For Zn5CdSe3S3 (Cm), we search for the biaxial strain in the (001) plane that brings the mean nearest-neighbour distance to 2.3668 Å, within 0.0005 Å. Each run uses PBEsol in VASP. Only the settings -1.5, -1, -0.5 and 0 % are available for a run, and the search stays within them.

At −1 %, the first calculation yields 2.3604 Å. So far the value is too low. We know that stretching a crystal usually moves its atoms apart. This points to 0 % as the next setting, and it yields 2.3670 Å. The search ends here, since the result matches 2.3668 Å within the tolerance.